Which value of the share of N replaced by C brings CdGeN2 (P3m1) to the wanted lattice parameter c

To see where the lattice parameter c of CdGeN2 (P3m1) comes to 5.779 Å within 0.006 Å, I varied the share of N replaced by C and calculated each case with PBEsol in Quantum ESPRESSO. Runs are possible only at 0, 5.56, 12.5 and 25 %.

I began with 12.5 %, which gave 5.829 Å.

That is too high, and from one run I couldn't tell which way to go, so I tried 25 % next. It gave 5.893 Å.

The last step went the wrong way, so I tried 0 % on the other side. It gave 5.775 Å.

That falls within the tolerance, so I did not need further runs. It took three runs in all.